Which biaxial strain in the (11-20) plane gives Ge2SiN4 (R3m) the minimum direct gap we want?

At which biaxial strain in the (11-20) plane does the minimum direct gap of Ge2SiN4 (R3m) reach 1.887 eV, within 0.030 eV? I answer this with PBEsol calculations in VASP 6.6.1. I can only run the calculations at 0, +1.5, +3 and +4.5 %, so the answer must be picked from these settings.

Starting at +4.5 %, I obtain 1.312 eV. Because the first setting was already the last one available in its direction, a value that is too low leaves me with one side to search. I pick +3 % and obtain 1.497 eV. Drawing a straight line through the last two results, I expect the target near -0.2 %. I run the closest available setting, 0 %, and get 1.902 eV. Close enough: the search finishes here, after three runs in total.